Using PBEsol in GPAW, we search for the biaxial strain in the (0001) plane at which the density of AlBAs2 (R3m) equals 4.45 g/cm³, give or take 0.01 g/cm³. Since calculations could be done at -2.25, -1.5, -0.75 and 0 % only, the question must be answered among these values.

At 0 %, the starting point, the result is 4.29 g/cm³. -0.75 % is the next choice: the value is too low, and stretching a crystal usually lowers its density. It yields 4.34 g/cm³. A straight line through the last two runs reaches the target at about -2.40 %. The nearest available setting is -2.25 %, which gives 4.45 g/cm³. This meets the target: at -2.25 % the result is 4.45 g/cm³, after three runs in all.